This search looked for the pressure that gave Al4C3 (R-3m) a lattice parameter a of 3.23 Å, within 0.01 Å. The lattice parameter a was calculated with PET-OMAD-S, using UPET. The only settings at which runs could be carried out were 0, 5, 10, 15 and 20 GPa.

I started at 0 GPa, which gave 3.34 Å. At this point the value was too high. From physics, pressure usually shortens the lattice parameters. Following this, 10 GPa was run next and gave 3.28 Å.

A linear estimate from the last two runs put the target at about 18.3 GPa. The closest setting available was 20 GPa, and the run there gave 3.23 Å. The result was within the tolerance, and the search ended here after three runs.

For reference, the runs from this section were collected in the following table in the order they were made.

```
pressure (GPa)  a (Å)
0                3.34
10               3.28
20               3.23
```